For Al3GaInN5 (R3m), we look for the biaxial strain in the (0001) plane that gives a volume per atom of 11.509 Å³, accepting a deviation of 0.040 Å³. The runs are done with VASP at the PBE level. The runs can only be carried out at the following settings: -2, -1, 0, +1 and +2 %.

The starting point is 0 %, with a result of 11.882 Å³. Known from physics: stretching a crystal usually gives it more volume. With the current value too high, the search moves to -2 % and obtains 11.505 Å³. With this, the target of 11.509 Å³ is met within the tolerance, and the search stops.